The aim is to find, among 15 crystals that contain aluminium, one with a band gap of 0.80 eV, within 0.20 eV. Candidates are calculated one after another with HSE06 in VASP 6.6.1. Before these calculations, the structures had been relaxed with PBE.

For each candidate, the mean atomic mass is already available:

| candidate | mean atomic mass (u) |
|---|---|
| AlGa2AsP2 (P3m1) | 50.5 |
| Al2BAsN4 (Pm) | 24.5 |
| AlGaSbAs (Pc) | 73.3 |
| Al12Sb2As9P (Pm) | 53.0 |
| AlGa3In4N8 (Pm) | 50.5 |
| YAlIn2N4 (Cm) | 50.2 |
| Cs2LiAlI6 (P4/mmm) | 106.1 |
| SrAlInS4 (Ama2) | 51.1 |
| YAlO3 (cubic perovskite) | 32.8 |
| AlAs (rock salt) | 51.0 |
| La4Lu2ScAlO12 (Cm) | 58.5 |
| AlSbO4 (P3_221) | 35.5 |
| Sc2AlGaN4 (Pmm2) | 30.3 |
| GaAlN2 (P-4m2) | 31.2 |
| ScAl3O6 (R3) | 22.2 |

For crystals that contain aluminium, earlier results show that the band gap is mostly smaller where the mean atomic mass is higher. This helps in choosing which candidate to try.

SrAlInS4 is calculated first. The result is 3.80 eV.

The value lies above the target, so the next candidate needs a higher mean atomic mass. Cs2LiAlI6, with 106.1 u, gives 0.84 eV.

This crystal meets the target, which ends the search after two runs.